### WSiGe (Cm): share of W replaced by Ta required for a target lattice parameter c

The task is to find the share of W replaced by Ta that brings the lattice parameter c of WSiGe (Cm) to 12.89 Å, within 0.03 Å, with MACE-MPA-0 calculations in MACE. Calculations are available only at 0, 25, 50, 75 and 100 %.

The first run, at 25 %, gives 12.79 Å.

With the value too low and only one run so far, a second run at 0 % is needed. It yields 12.73 Å.

By a linear estimate from the last two runs, the target lies at about 67 %. The nearest setting, 75 %, yields 12.97 Å.

A straight line through the last two runs reaches the target at about 50 %. The nearest available setting, 50 %, gives 12.84 Å.

Between the neighbouring settings 50 % and 75 % the value passes through the target of 12.89 Å, but neither result is within the tolerance. Of the two, 50 % comes closest, with 12.84 Å. Interpolating linearly, the target would be reached near 60 %.

The table below summarizes every run, arranged in the sequence in which it was performed.

| share replaced (%) | c (Å) |
|---|---|
| 25 | 12.79 |
| 0 | 12.73 |
| 75 | 12.97 |
| 50 | 12.84 |